Goal: find a crystal among 9 crystals that contain tin with a density of states at the Fermi level of 0.59 states/eV per atom ± 0.03 states/eV per atom. Each candidate gets its own PBEsol run in CP2K.

Earlier calculations give the mean nearest-neighbour distance of every candidate, listed below.

```
candidate      structure  mean nearest-neighbour distance (Å)
La2In3Sn2Pb         Pmmm                               3.3434
SiSnPbC             P3m1                               2.2924
GeSn            wurtzite                               2.6832
HfSiSnC             P3m1                               2.2786
GeSn         zinc blende                               2.6886
GeSn                C2/m                               2.7804
Ni2AuSn          Heusler                               2.6645
NbSiSnC             P3m1                               2.1964
RhSn           NiAs type                               2.7163
```

The choice leans on earlier results for crystals that contain tin, where a larger mean nearest-neighbour distance has mostly meant a lower density of states at the Fermi level.

Candidate 1 is GeSn (wurtzite), with a density of states at the Fermi level of 0.03 states/eV per atom. Too low. Going to a smaller mean nearest-neighbour distance, I picked HfSiSnC (2.2786 Å), which gives 0.68 states/eV per atom. A linear estimate from the two most recent results suggests a mean nearest-neighbour distance of approximately 2.3346 Å. The nearest remaining candidate is SiSnPbC, with 2.2924 Å, which yields 0.31 states/eV per atom. Nothing found after three runs. The goal was 0.59 states/eV per atom, and the results point to a mean nearest-neighbour distance somewhere between 2.2786 Å and 2.2924 Å. No candidate left to try sits in that range. The nearest value came from HfSiSnC, with 0.68 states/eV per atom.